The task: find the strain along [1-100] under uniaxial stress that gives AlBPN (P3m1) a minimum direct gap of 2.27 eV, within 0.01 eV. We calculate with mBJ in VASP. Before these calculations we relax all structures with PBEsol. Only a fixed set of settings is available: -1.5, -1, -0.5 and 0 %.

The search starts at 0 %, with a result of 2.30 eV. The first run used a setting at one end of the range and gave a value that is too high. Only settings on one side remain. The next run therefore uses −1 %, which gives 2.24 eV. Fit a straight line to the last two points. It predicts the target at about −0.50 %. At −0.5 %, the nearest setting, we obtain 2.27 eV. This meets the target of 2.27 eV. The search ends.

For reference, the table collects all runs in order.

| strain (%) | minimum direct gap (eV) |
|---|---|
| 0 | 2.30 |
| −1 | 2.24 |
| −0.5 | 2.27 |